**Adjusting the share of Ge replaced by Si to obtain a target mean nearest-neighbour distance for GeP (single layer)**

The question addressed here was at which share of Ge replaced by Si the mean nearest-neighbour distance of GeP (single layer) would equal 2.2666 Å to within 0.0030 Å. It was answered with PET-OMAD-S calculations in UPET 0.3.1. The grid of settings comprised 0, 16.7, 66.7, 83.3 and 100 % only.

Starting at 83.3 %, we obtained 2.2718 Å. The result exceeded the target. With only one point available, the direction of change was unknown, and a further run at 66.7 % gave 2.2792 Å. A straight line through the last two runs reached the target at about 95 %. The nearest available setting was 100 %, which gave 2.2653 Å. With this result inside the tolerance, the search ended.